This search covers 9 crystals of space group P6_3/mmc. It looks for a transverse speed of sound of 5.6 km/s, within 0.1 km/s. Each run is a PET-OMat-S calculation in UPET for a single candidate. Known values of the volume per atom from earlier calculations are listed for all candidates.

| candidate | volume per atom (Å³) |
|---|---|
| ScWC2 | 11.2 |
| MgCuP | 15.6 |
| Nb2AlN | 14.3 |
| MgSc2N | 17.9 |
| Mg3Sn | 22.7 |
| Zr2AgC | 17.4 |
| Sc2GaFe3 | 14.8 |
| Zr4AlN3 | 14.3 |
| CrMoC2 | 9.4 |

The choice of candidates relies on earlier results for crystals of space group P6_3/mmc. There, the transverse speed of sound mostly falls as the volume per atom rises. Those with a larger volume per atom mostly have a lower transverse speed of sound.

Run 1: ScWC2. Result: 4.1 km/s. The value lies below the target. So the next candidate should have a smaller volume per atom. CrMoC2 is chosen, at 9.4 Å³. Its result is 5.6 km/s. This is the crystal looked for. The search concludes.